Calculations with PBE+D3(BJ) in CP2K were run one candidate at a time to find which of 12 crystals of three elements gives a maximum zone-centre phonon frequency without LO shift of 370.83 cm⁻¹ within 20.00 cm⁻¹.

Earlier calculations had given the following values of bulk modulus for the candidates.

```json
[
  {"candidate": "In2AsP", "structure": "P-4m2", "bulk modulus (GPa)": 53},
  {"candidate": "ZnSnO3", "structure": "R32", "bulk modulus (GPa)": 151},
  {"candidate": "GaInSe2", "structure": "P6_3mc", "bulk modulus (GPa)": 33},
  {"candidate": "Hg2SeS", "structure": "P3m1", "bulk modulus (GPa)": 51},
  {"candidate": "CsRbI2", "structure": "P4/mmm", "bulk modulus (GPa)": 13},
  {"candidate": "GaInSe2", "structure": "R3m", "bulk modulus (GPa)": 27},
  {"candidate": "ZnSiN2", "structure": "P3m1", "bulk modulus (GPa)": 175},
  {"candidate": "In2SeS", "structure": "P-6m2", "bulk modulus (GPa)": 30},
  {"candidate": "In2SeS", "structure": "R3m", "bulk modulus (GPa)": 30},
  {"candidate": "RbPb2I5", "structure": "I4/mcm", "bulk modulus (GPa)": 17},
  {"candidate": "CsBiO2", "structure": "R-3m", "bulk modulus (GPa)": 69},
  {"candidate": "GaCuI4", "structure": "P2/m", "bulk modulus (GPa)": 22}
]
```

Previous results for crystals of three elements had shown that a higher bulk modulus was mostly accompanied by a higher maximum zone-centre phonon frequency without LO shift, and the next pick was based on this.

ZnSiN2 was calculated first. Its maximum zone-centre phonon frequency without LO shift came out at 1008.56 cm⁻¹. Since the value exceeded the target, Hg2SeS was chosen for its lower bulk modulus of 51 GPa. The result was 265.00 cm⁻¹. A straight line through the last two results put the target at a bulk modulus of about 69 GPa. Of the remaining candidates, CsBiO2 came nearest (69 GPa) and gave 372.23 cm⁻¹. This crystal fulfilled the target, 370.83 cm⁻¹, and the search ended after three runs.